To find a crystal with a minimum direct gap of 3.0 eV (within 0.2 eV) among 10 crystals of three elements, I ran PBE0 calculations in VASP 6.6.1, one candidate after another. The crystal structures themselves come from an earlier relaxation with r2SCAN.

The mean atomic mass of every candidate is already known and is listed below.

```
candidate  structure  mean atomic mass (u)
Al6Sb5As          Cm                 70.47
Sc3InN4         C2/m                 38.21
YScO3            R-3                 36.37
BaCu2S2       I4/mmm                 65.71
Si3GeO8         C2/m                 23.74
InAlSb2          R3m                 96.33
Hf3TiO8        P-4m2                 59.28
Pb4IBr7           Cm                126.25
Ga4SbP3         Amm2                 61.70
SiGeO4          P321                 27.45
```

Past results for crystals of three elements show the mean atomic mass and minimum direct gap moving in opposite directions for the most part, with a higher mean atomic mass generally meaning a smaller minimum direct gap. That shaped the order of the search.

I started with BaCu2S2, which came out at 2.1 eV.

That is too low, so the next candidate had a lower mean atomic mass: Ga4SbP3, at 61.70 u. It gave 1.6 eV.

Ga4SbP3 went the wrong way, contrary to the rule of thumb, which shows that the mean atomic mass is not the whole story. With the result too low, I turned to Sc3InN4, which has a lower mean atomic mass (38.21 u), and obtained 3.1 eV.

So this is the crystal in question, and the search ended after three runs.